Setting the density of Zn2SeS (P3m1) by adjusting the biaxial strain in the (0001) plane

At what biaxial strain in the (0001) plane does Zn2SeS (P3m1) reach a density of 4.76 g/cm³, to within 0.01 g/cm³? Calculations with PBEsol in Quantum ESPRESSO answer this. Any answer must be taken from the settings that can actually be run, which are -0.8, 0, +0.8 and +1.6 %.

The search begins with a run at −0.8 %, giving 4.90 g/cm³. The value so far is too high. Since stretching a crystal usually lowers its density, the next run moves to +0.8 %, which gives 4.79 g/cm³. Drawing a straight line through the last two results puts the target at roughly +1.24 %. We therefore run at +1.6 %, the closest setting available, and get 4.74 g/cm³. Between the neighbouring settings +0.8 % and +1.6 % the result crosses 4.76 g/cm³, but neither run is within the tolerance, so no available setting will do. The closest result is 4.74 g/cm³, from +1.6 %. A linear estimate places the target at about +1.28 %.

The runs mentioned on this page are tabulated below in the sequence they were done.

| strain (%) | density (g/cm³) |
|---|---|
| −0.8 | 4.90 |
| 0.8 | 4.79 |
| 1.6 | 4.74 |